## Screening crystals of space group P-4m2 by band gap

Which of 12 crystals of space group P-4m2 has a band gap of 1.629 eV, within 0.090 eV? You calculate the band gap for one candidate at a time with SCAN in GPAW 26.7.0. The structures come from an earlier relaxation with r2SCAN, not with the method used here. The mean atomic mass is known for all candidates and appears in the following table.

\begin{tabular}{lr}
\hline
candidate & mean atomic mass (u) \\
\hline
Si2GeSn & 62 \\
TaSiGe2 & 89 \\
ZnSnS2 & 62 \\
Zn3CdSe4 & 78 \\
Ga2In4Sb3As3 & 99 \\
GaAlN2 & 31 \\
ZnPbS2 & 84 \\
Zn3CdS4 & 55 \\
MgZn3O4 & 36 \\
MgCd3O4 & 53 \\
MnBeSe2 & 55 \\
Zn3CdO4 & 47 \\
\hline
\end{tabular}

Among crystals of space group P-4m2, those with a higher mean atomic mass mostly have a smaller band gap in earlier results, and this guides our choice. You start with Zn3CdSe4, which gives 1.428 eV. That is too low, so the next candidate has a lower mean atomic mass: ZnSnS2, with 62 u. It gives 0.234 eV. Contrary to the rule, ZnSnS2 moves away from the target. So the mean atomic mass is only part of the picture, and the search goes on. Since the value falls short of the target, MgZn3O4 comes next, with a lower mean atomic mass of 36 u. It gives 1.640 eV. The value is close enough to 1.629 eV, so this crystal is the answer.